### Crystals that contain titanium screened for a given formation energy

This search went through 11 crystals that contain titanium to find one with a formation energy of -0.381 eV/atom, within 0.090 eV/atom, with the formation energy obtained for each candidate in turn from PBE calculations in VASP. Earlier calculations had given the volume per atom for every candidate. The values were as follows.

```
candidate    structure  volume per atom (Å³)
TiAl3       Cu3Au type                  15.8
TiAg3             Imm2                  17.6
Ti2TaNbN4         P2/m                  10.2
LuTiSO2         P4/mmm                  14.4
TiV2MoSi8         Pmm2                  13.8
Hf2TiPb3O9      P4/mmm                  13.8
Ti5TaC4           P3m1                  12.5
ZrHf2TiSi4          Pm                  16.8
Y2TiAlO6        P4/mmm                  11.0
Ti10Co3Sb3       P-62m                  16.6
TiTaNi4          F-43m                  12.7
```

The choice of the next candidate followed earlier results for crystals that contain titanium, in which a larger volume per atom was mostly accompanied by a higher formation energy.

The calculation for the first candidate, TiAg3, gave 0.146 eV/atom. With the result too high, we chose Ti10Co3Sb3, whose volume per atom of 16.6 Å³ was smaller. Its calculation gave -0.289 eV/atom. Since the value was too high, the next candidate had a smaller volume per atom. This was TiAl3, with a volume per atom of 15.8 Å³, and it gave -0.376 eV/atom. This was the crystal we had been looking for, and the search ended there.